### Selection by density among crystals of space group I4/mmm

The task is to find which of 10 crystals of space group I4/mmm has a density of 10.613 g/cm³, within 0.600 g/cm³. The density is calculated for one candidate at a time with HSE06 in the unnamed plane-wave code. The following table gives the known mean atomic mass of each candidate.

| candidate | mean atomic mass (u) |
|---|---|
| WSi2 | 80 |
| RuMo2 | 98 |
| Hf3C2N | 96 |
| Zr3C2N | 52 |
| V7Mn | 51 |
| Ti3C2N | 30 |
| ZrPt8 | 184 |
| InAuSn | 144 |
| TiPt8 | 179 |
| La2PO2 | 68 |

For crystals of space group I4/mmm, previous results indicate that the density is mostly higher when the mean atomic mass is higher. This is used to order the candidates.

The first calculation, for La2PO2, yielded 5.435 g/cm³. Too low. Following the rule of thumb, RuMo2 was chosen next for its higher mean atomic mass of 98 u, and it gave 10.867 g/cm³. This identifies the crystal in question, and no further candidates were examined.